This section asks what share of Ge replaced by Si brings the lattice parameter c of BaGe2 (I4_1/amd) to 14.08 Å. A tolerance of 0.03 Å applies, and the calculations use PBEsol in VASP 6.6.1. The accessible settings are limited to 0, 25, 62.5, 87.5 and 100 %.

A first run at 25 % gives 14.51 Å. The result lies above the target. A single run gives no direction, so the next run is at 62.5 %. This yields 14.28 Å. A straight line through the last two runs reaches the target at about 95 %. The nearest available setting is 100 %, which gives 14.08 Å. This meets the target of 14.08 Å within the tolerance. Three runs were needed in total.